At which strain along [1-100] under uniaxial stress does the density of ZnCdTeSe (P3m1) reach 5.518 g/cm³, within 0.005 g/cm³? We answer this with calculations using PBE in GPAW. Only the settings -4.5, -3, -1.5 and 0 % can be used for the runs, so we have to pick from this list.

For a start, we try 0 %, which gives 5.419 g/cm³. Our result is too low, so we need to move the setting. We know that stretching a crystal usually lowers its density. That points us to −3 %, which gives 5.485 g/cm³. With a straight line through the two latest results, we expect the target near −4.5 %. The nearest setting we have is −4.5 %, and there we get 5.519 g/cm³. Good, that lies within the tolerance of the target value. The search ends here.